Selection by density of states near the Fermi level within a set of crystals that contain titanium

The goal is to find, among 13 crystals that contain titanium, a crystal with a density of states near the Fermi level of 0.58 states/eV per atom. A deviation of 0.02 states/eV per atom is accepted. The density of states near the Fermi level of each candidate is computed separately with PBEsol in VASP 6.6.1. Earlier calculations provide one mean nearest-neighbour distance per candidate. The table lists these values.

```
candidate	mean nearest-neighbour distance (Å)
TiTaCoRu (Pmmm)	2.630
Hf3Ti3N4 (R32)	2.134
TiPd3 (I4/mmm)	2.739
TiTaMo4 (Cmmm)	2.700
LaSc2TiO6 (R3)	2.083
ZrTiC (R3m)	2.168
TiTaWC3 (Imm2)	2.163
HfTiNb2C4 (R3m)	2.215
Ti2Co2NiSi4 (P3m1)	2.336
Ti3NiRh2 (P-3m1)	2.606
Hf3TiC3N (R3m)	2.234
TiNbSi2 (R-3m)	2.522
TiAs (P6_3/mmc)	2.535
```

Earlier results for crystals that contain titanium show that those with a larger mean nearest-neighbour distance mostly have a higher density of states near the Fermi level. This trend guides the choice of candidates.

First, TiTaWC3 is calculated. The result is 0.34 states/eV per atom. This is too low. A crystal with a larger mean nearest-neighbour distance is next: Ti2Co2NiSi4, with 2.336 Å. It gives 0.53 states/eV per atom. The target is higher than this result. A candidate with a larger mean nearest-neighbour distance is therefore chosen. TiNbSi2, at 2.522 Å, gives 0.59 states/eV per atom. This is the crystal that was looked for. No further candidates need to be checked.